**Finding the biaxial strain in the (001) plane that gives ZrHfNb2N4 (P2/m) the wanted mean nearest-neighbour distance**

At which biaxial strain in the (001) plane does ZrHfNb2N4 (P2/m) have a mean nearest-neighbour distance of 2.240 Å? We accept a deviation of 0.001 Å. The calculations use PET-OMat-S in UPET. Only the settings -1.6, -0.8, 0, +0.8 and +1.6 % can be used for the runs.

First we calculate at 0 %. This gives 2.236 Å. So far the result is too low. We use a known fact here: stretching a crystal usually moves its atoms apart. This points to +0.8 %, which gives 2.240 Å. That meets the target of 2.240 Å. No more runs are needed.